Using SIESTA with LDA, we calculate the surface energy of 11 films with (110) faces one by one until one comes to 0.429 J/m², within 0.100 J/m². For each candidate, the mean nearest-neighbour distance is known from earlier calculations and is shown below.

```
candidate,crystal structure,film,mean nearest-neighbour distance (Å)
GaAs(110),zinc blende,6.0 Å,2.4428
MgO(110),rock salt,18.0 Å,2.0590
Li2InPd(110),F-43m,4.5 Å,2.6194
MgCdAg2(110),Heusler,4.7 Å,2.8073
MnFe(110),CsCl type,5.9 Å,2.3241
FeNi(110),P4/mmm,3.5 Å,2.3558
SnPb2TeSe2(110),I4/mmm,12.2 Å,2.9076
GeSnSb2(110),I-42d,5.7 Å,2.7377
Cu(110),fcc,18.9 Å,2.4597
ZnCdPt2(110),P4/mmm,8.2 Å,2.6163
ScSb(110),rock salt,10.2 Å,2.8380
```

In earlier results for films with (110) faces, the mean nearest-neighbour distance and the surface energy mostly moved in opposite directions, with a larger mean nearest-neighbour distance matching a lower surface energy. This informs which candidate comes next. We begin with MgO(110), which gives 2.720 J/m². Too high. The next choice is ZnCdPt2(110), whose mean nearest-neighbour distance of 2.6163 Å is larger, and its result is 2.084 J/m². The result exceeds the target. We move to a larger mean nearest-neighbour distance and take ScSb(110) (2.8380 Å), which yields 1.339 J/m². To bring the value down, the next candidate has a larger mean nearest-neighbour distance. This is SnPb2TeSe2(110) at 2.9076 Å, giving 0.360 J/m². This is within the tolerance, so this crystal is the one sought.